# Finding the biaxial strain in the (001) plane that gives Si5GeN8 (Pm) a chosen strain normal to the plane

Runs with PET-OMat-S in UPET 0.3.1 are used to find the biaxial strain in the (001) plane that brings the strain normal to the plane of Si5GeN8 (Pm) to -1.1 %, within 0.1 %. Calculations are available only at -1.6, -0.8, +0.8 and +1.6 %.

The search starts at -0.8 %, which gives 0.6 %.

+1.6 % comes next and gives -1.1 %. It was chosen because the value so far is too high and a crystal that is stretched in a plane usually gets thinner across it. The result is within the tolerance, and no further run is needed.